Which of the crystals that contain gallium has the wanted volume per atom

Which of these 13 crystals that contain gallium reaches a volume per atom of 22.90 Å³? A miss of up to 0.70 Å³ is allowed. We compute the volume per atom of one candidate after another, using r2SCAN in the unnamed plane-wave code.

The mean atomic mass is already known for every candidate. It is listed below.

\begin{tabular}{lr}
\hline
candidate & mean atomic mass (u) \\
\hline
MnGaInTe4 (I-4) & 107.13 \\
Ga2Au (antifluorite) & 112.14 \\
HfTiGaCuO6 (R3) & 45.56 \\
GaIn3O6 (R-3) & 51.02 \\
YGa3N4 (Pm) & 44.26 \\
GaIn4As5 (Imm2) & 90.36 \\
Mg2Be9Ga (P-62m) & 16.62 \\
GaCuSiO4 (Cc) & 32.19 \\
Ga3InN (Pm-3m) & 67.60 \\
Al3Ga2P5 (I-4m2) & 37.53 \\
GaIn2Ag3S6 (C2/m) & 67.94 \\
Sc2GaP3 (P-6m2) & 42.09 \\
Ga2SiGeO7 (Cm) & 32.01 \\
\hline
\end{tabular}

In crystals that contain gallium, mean atomic mass and volume per atom mostly move together. Those with a higher mean atomic mass tend to have a larger volume per atom. We choose with this in mind. GaCuSiO4 comes first. Its volume per atom is 11.26 Å³. This is below the target. Next comes GaIn4As5, whose mean atomic mass is higher: 90.36 u. It gives 27.27 Å³. A straight line through the last two results puts the target at a mean atomic mass of about 74.48 u. Of the candidates left, GaIn2Ag3S6 comes nearest, at 67.94 u, and it gave 22.77 Å³. So this crystal is the one sought. We stop here.